### Which of the crystals of space group P-3m1 that contain carbon has the wanted maximum lasting d-shell moment?

The task is to find which of 13 crystals of space group P-3m1 that contain carbon has a maximum lasting d-shell moment of 0.17 μB, within 0.01 μB. For this, the maximum lasting d-shell moment of one candidate after another is calculated with PBEsol+DMFT, using w2dynamics 1.1.5 on the bands of Quantum ESPRESSO 7.5. The crystal structures used here had been relaxed beforehand with a different method, r2SCAN. The calculations assume a paramagnet at 600 K.

From earlier calculations, the maximum instantaneous d-shell moment is already available for every candidate. These values are shown below.

```
candidate  max. instantaneous moment of a d shell (μB)
ZrTiC2                                           1.479
Ti2VC3                                           1.714
Zr2VC3                                           1.734
ZrNbC2                                           1.658
Ta2VC3                                           1.773
HfNb2C3                                          1.651
HfMo2C3                                          1.740
Zr2Nb4C3                                         1.698
Ta2NbC3                                          1.657
Nb2VC3                                           1.761
Ti2Nb4C3                                         1.696
TiNbAlC                                          1.692
TiAlWC                                           1.551
```

Among crystals of space group P-3m1 that contain carbon, a larger maximum instantaneous d-shell moment has mostly been found together with a larger maximum lasting d-shell moment in earlier results. The search is guided by this rule.

A value of 0.06 μB is obtained for ZrTiC2, the first candidate. The result lies below the target. For this reason Ta2NbC3 is taken next, as its maximum instantaneous d-shell moment is larger (1.657 μB). A value of 0.06 μB is obtained. This result is too low, so a crystal with a larger maximum instantaneous d-shell moment is chosen next: Ta2VC3, whose maximum instantaneous d-shell moment is 1.773 μB. It gives 0.21 μB. By a linear estimate through the last two points, a maximum instantaneous d-shell moment of about 1.742 μB would be needed. Of the candidates not yet calculated, HfMo2C3 comes nearest, at 1.740 μB, and its result is 0.11 μB. A straight line through the last two results puts the target at a maximum instantaneous d-shell moment of about 1.760 μB. Of the remaining candidates, Nb2VC3 comes nearest, with 1.761 μB, and gives 0.18 μB. This crystal is therefore the one that was looked for, and the search is complete.